**Finding the biaxial strain in the (0001) plane that gives Bi3SbTe6 (R3m) a chosen density**

Which biaxial strain in the (0001) plane gives Bi3SbTe6 (R3m) a density of 7.672 g/cm³, within 0.007 g/cm³? To find out, we calculate the density with SevenNet-0+D3(BJ) in SevenNet at several settings. Only the settings -2.4, -1.6, -0.8 and 0 % are open to calculation, and no values in between can be tried.

The search opens with a run at 0 %, which gives 7.627 g/cm³. So far the value is too low. Physics gives a clear hint here: stretching a crystal usually lowers its density. Following that hint, we move to −1.6 % and obtain 7.724 g/cm³. A straight line through the last two runs reaches the target at about −0.74 %. The nearest setting available is −0.8 %, which gives 7.675 g/cm³. This meets the tolerance, and no further runs are needed.